Which of 11 point defects in crystals that contain platinum has a substitution energy of 0.8 eV, within 0.1 eV? The substitution energy is calculated with LDA in VASP, one candidate at a time. Earlier calculations give the distance to the site's neighbours of each candidate:

| candidate | crystal structure | defect | mean distance to neighbours (Å) |
|---|---|---|---|
| HfTaPtSe6 | – | As-doped, sheet, cell of 27 atoms | 2.61 |
| HfPtSn2S8 | P3m1 | Se-doped, cell of 36 atoms | 2.66 |
| Mg2PtO4 | Imma | Ag-doped, cell of 28 atoms | 2.13 |
| NiPtSi2 | Pmn2_1 | Zn-doped, cell of 32 atoms | 2.64 |
| PdPtSi2 | Pmn2_1 | Ge-doped, cell of 32 atoms | 2.63 |
| Mg2PtSi | P6_3/mmc | Cu-doped, cell of 32 atoms | 2.41 |
| K2PtBr6 | Fm-3m | S-doped, cell of 36 atoms | 2.28 |
| Al4CuPt | I422 | Cd-doped, cell of 24 atoms | 3.00 |
| K2PtS2 | Immm | Fe-doped, cell of 35 atoms | 2.23 |
| InPt5Si | P4/mmm | Sb-doped, cell of 28 atoms | 2.57 |
| PtSn2 | fluorite | Ni-doped, cell of 24 atoms | 2.70 |

For point defects in crystals that contain platinum, earlier results link a larger distance to the site's neighbours to a lower substitution energy in most cases. Candidates are chosen with this in mind.

First, Zn-doped NiPtSi2 is calculated. Result: 2.0 eV. Too high. A crystal with a larger distance to the site's neighbours is chosen, Ni-doped PtSn2 (2.70 Å), and gives 0.9 eV. This matches 0.8 eV within the tolerance. The search ends here.